# Looking through crystals of space group Pc for a given Debye temperature

Out of 11 crystals of space group Pc, we look for one with a Debye temperature of 319.6 K, within 20.0 K, and compute the Debye temperature one candidate at a time with SevenNet-0 in SevenNet.

Earlier calculations already give the volume per atom of each candidate, so we list them here.

| candidate | volume per atom (Å³) |
|---|---|
| In4Sb2AsP | 32.17 |
| Li2MgSnSe4 | 26.47 |
| Cd2SiGeN4 | 12.87 |
| HfTiSe4 | 23.16 |
| Li2MgSnSe3S | 25.54 |
| Al3InO6 | 9.43 |
| HfWO4 | 11.77 |
| TaNbN2 | 11.03 |
| ScTaO4 | 11.20 |
| Zn2SiGeN4 | 11.13 |
| Li2Ga2S3O | 17.95 |

We lean on a trend from earlier results. In crystals of space group Pc, the ones with a larger volume per atom mostly show a lower Debye temperature, and that tells us where to look.

We begin with ScTaO4 and get 485.4 K.

Since we're above the target, we try Li2Ga2S3O, with its larger volume per atom of 17.95 Å³. It gives 333.4 K.

That is the one we want, so we stop the search after two runs.